At which pressure does MgO (rock salt) have a Poisson's ratio of 0.192? A deviation of up to 0.001 is accepted. The search uses PBEsol calculations run in VASP. Calculations can be performed at 0, 1.5, 3 and 4.5 GPa and at no other setting.

The first run is made at 0 GPa. It gives 0.187.

Step one took the extreme setting. The value came out too low. This leaves settings on a single side. 3 GPa is chosen next. The result is 0.194.

A linear estimate from the last two runs gives about 2.1 GPa. The closest setting available is 1.5 GPa. The run there gives 0.191.

This matches the target of 0.192 closely enough. The search ends.

The following table gives every run described so far. The rows follow the order in which the runs were made.

| pressure (GPa) | Poisson's ratio |
|---|---|
| 0 | 0.187 |
| 3 | 0.194 |
| 1.5 | 0.191 |